## Search for a target cohesive energy among crystals that contain tantalum

The aim is to find, among 8 crystals that contain tantalum, one with a cohesive energy of 8.7 eV/atom to within 0.1 eV/atom. Candidates are calculated one after another using LDA in the unnamed code. The mean atomic mass is already known for every candidate and is listed below.

```
candidate	structure	mean atomic mass (u)
Ta2H	C222	120.97
Ta2O5	Cmmm	63.13
BaTaO3	Pm-3m	73.26
TaN	Fm-3m	97.48
Ta2O5	Pbam	63.13
Ta2O5	C2/m	63.13
TaSe2	P-3m1	112.96
TaP	I4_1md	105.96
```

Among crystals that contain tantalum, a higher mean atomic mass has mostly gone with a lower cohesive energy in earlier results. The choice of candidate follows this.

1. For the first candidate, TaP, the cohesive energy comes out as 8.1 eV/atom.
2. Too low a result leads to BaTaO3, a candidate with a lower mean atomic mass (73.26 u). The calculation gives 7.9 eV/atom.
3. The result for BaTaO3 moved away from the target, against the rule of thumb, so the mean atomic mass is not all that determines the outcome. The search continues. A lower mean atomic mass is needed after this low result, and Ta2O5 (Cmmm), at 63.13 u, is calculated next, giving 8.6 eV/atom.

In total three runs were needed to find the crystal that was looked for.